The task is to find the pressure at which the effective hole mass of Bi2TeO6 (Cmce) reaches 3.24 mₑ, within 0.05 mₑ. This is answered by calculations with r2SCAN in VASP. Runs are possible at 0, 3, 6 and 9 GPa, and at no intermediate or other setting.

The initial calculation at 3 GPa yields 2.91 mₑ.

The value is too low, but the direction in which to move is not yet known. A second run is therefore made at 9 GPa, giving 3.60 mₑ.

A straight line through the last two runs reaches the target at about 5.9 GPa. The nearest available setting is 6 GPa, which gives 3.23 mₑ.

The result agrees with the target of 3.24 mₑ within the tolerance, so the search is complete after three runs.